Adjustment of biaxial strain in the (0001) plane to reach the required density of NbW3Se8 (P-6m2)

The objective was a density of 7.89 g/cm³ (tolerance 0.02 g/cm³) for NbW3Se8 (P-6m2), adjusted through the biaxial strain in the (0001) plane. Runs were done in the unnamed code with rVV10. No runs could be made outside the settings 0, +1, +2 and +3 %.

The first run, at 0 %, gave 8.13 g/cm³. Because stretching a crystal usually lowers its density, and because the value so far was too high, the search continued with +2 %. This run gave 7.88 g/cm³. That value lay within the tolerance, and the search was closed.